# Finding a crystal with a set density among crystals that contain tellurium

The task is to find which of 10 crystals that contain tellurium has a density of 6.98 g/cm³, within 0.09 g/cm³. The density is calculated for one candidate at a time, with PET-MAD-S 1.6 in UPET 0.3.1.

The mean atomic mass is known for all candidates. The table lists it.

```
candidate   structure  mean atomic mass (u)
Zn4TeSeS2        P3m1                 66.53
Sn2PbTe3        P-3m1                137.90
Cd4TeSe3           Cm                101.77
Hg5Te4S           R3m                154.54
KScTe2           R-3m                 84.81
Sc2SnTe2S2      I-4m2                 75.42
BiSbTe4          C2/m                140.19
Al2CdTe4          I-4                 96.68
Zn6Te4SeS          C2                 84.48
TeSe           P4/mmm                103.29
```

Within crystals that contain tellurium, the density is mostly higher where the mean atomic mass is higher. This rule from earlier results directs the search. Sc2SnTe2S2 is calculated first. It gives 4.75 g/cm³. The target is higher than this. A higher mean atomic mass is needed. Sn2PbTe3, with 137.90 u, yields 6.84 g/cm³. A straight line through the last two results puts the target at a mean atomic mass of about 142.09 u. Among the remaining candidates, BiSbTe4 comes nearest, at 140.19 u. It gives 6.96 g/cm³. The result matches the target of 6.98 g/cm³ within the tolerance. The search ends with this crystal.